### Finding the biaxial strain in the (001) plane at which Ca2TiSiO6 (Fm-3m) attains a chosen density

At what biaxial strain in the (001) plane does Ca2TiSiO6 (Fm-3m) reach a density of 4.009 g/cm³, within 0.010 g/cm³? I addressed this with a series of r2SCAN calculations in VASP. Calculations can be carried out only at the following settings: 0, +1.5, +3 and +4.5 %.

The initial calculation at 0 % resulted in 4.093 g/cm³. It is known that stretching a crystal usually lowers its density. As my value so far was too high, I moved to +3 %, where the calculation gave 3.934 g/cm³. A linear estimate from the last two runs places the target near +1.6 %. I therefore ran at +1.5 %, the closest setting available, and obtained 4.014 g/cm³. With this value inside the tolerance, I stopped the search after three runs in total.